Calculations with PBE in Quantum ESPRESSO are used to find the thickness of a film with (110) faces at which AlRh (CsCl type) has a surface energy of 1.77 J/m², within 0.01 J/m². The available settings are limited to 4.2, 8.5, 12.7 and 17 Å.

At 4.2 Å, a value of 1.95 J/m² is obtained in the first run. 8.5 Å was chosen next and gave 1.82 J/m². It was selected because the first run, made at an extreme setting, gave a value that was too high, which leaves only the settings on one side. The last step went the right way but not far enough, so 17 Å, further on, is run next. It gives 1.75 J/m². The target is enclosed by the runs at 8.5 Å and 17 Å, so 12.7 Å is calculated next and gives 1.77 J/m². This lies within the tolerance of the target, and the search is stopped here.